For K2CuAuO4 (Amm2), the biaxial strain in the (001) plane is sought at which the mean nearest-neighbour distance equals 2.0794 Å within 0.0006 Å. The search uses WC as implemented in SIESTA 5.4.2. It should be borne in mind that the workflow permits runs at -2, -1, 0, +1 and +2 % alone.

Run one is made at -2 % and gives 2.0674 Å. The value so far is too low. Since stretching a crystal usually moves its atoms apart, the next setting lies on the side this indicates, and -1 % gives 2.0700 Å. On a linear estimate from the two most recent runs, the target lies near +2.6 %. A run at +2 %, the nearest available setting, gives 2.0792 Å. The target is reached to within tolerance, and the search ends.